Which pressure gives BN (P-6m2) a lattice parameter c of 6.116 Å, within 0.030 Å? Runs with LDA in GPAW 26.7.0 settle it. The search is limited to 0, 1.5, 3 and 6 GPa, as runs at other settings are not possible.

A run at 0 GPa yields 6.341 Å. So far the result is too high. Because pressure usually shortens the lattice parameters, the search moves to 3 GPa, which gives 5.983 Å. By a straight line through the last two points, the target lies at about 1.9 GPa. 1.5 GPa is the nearest setting and gives 6.131 Å. Close enough to the target. Search finished after three runs.